Which of 13 crystals that contain aluminium has a band gap of 6.372 eV, give or take 0.200 eV? To answer this, we calculate the band gap of one candidate after another, using PBE0 in VASP 6.6.1. The structures entering these calculations come from an earlier relaxation with PBEsol.

For each candidate we already know the mean atomic mass, as listed below.

| candidate | mean atomic mass (u) |
|---|---|
| LaAlO3 (cubic perovskite) | 42.78 |
| TaAlO4 (I-4m2) | 45.32 |
| Sc2AlN3 (Immm) | 26.49 |
| AlIn3P4 (P-4m2) | 61.92 |
| Al2GaIn2As5 (R3m) | 72.79 |
| ScAlGaInO6 (R3) | 35.25 |
| GaAlP2 (Pmm2) | 39.66 |
| AlSb (zinc blende) | 74.37 |
| ScAl4InN6 (Cm) | 29.31 |
| Sc3AlO6 (R3) | 25.78 |
| YbYAl2O6 (P-3m1) | 41.19 |
| GaAlAs2 (P-4m2) | 61.64 |
| AlGaO3 (R3c) | 28.94 |

Earlier results for crystals that contain aluminium show that those with a higher mean atomic mass mostly have a smaller band gap, and we use this to guide the choice of candidates. As a first candidate we take LaAlO3, which gives 5.644 eV. Because the value is below the target, we look for a lower mean atomic mass and take ScAlGaInO6 (35.25 u). Its result is 5.688 eV. Too low. A crystal with a lower mean atomic mass should bring us closer, so we try AlGaO3 with 28.94 u, which gives 6.509 eV. This matches the target of 6.372 eV, so the search stops after three runs.